The question considered here is which pressure brings the density of AlGaPN (P3m1) to 3.844 g/cm³, to within 0.010 g/cm³. It is answered by calculations in Quantum ESPRESSO 7.5 with PBEsol. Runs were possible at 0, 1.5, 3 and 6 GPa only, and the discussion below is confined to these settings.

A first run is made at 0 GPa, yielding 3.797 g/cm³. At 3 GPa, the calculation gives 3.897 g/cm³. This setting was selected because the preceding value was too low and because pressure raises the density.

A straight line through the last two results reaches the target at about 1.4 GPa. The nearest available setting is 1.5 GPa, which gives 3.847 g/cm³. The deviation from the target is within the tolerance. The search is accordingly complete after three runs.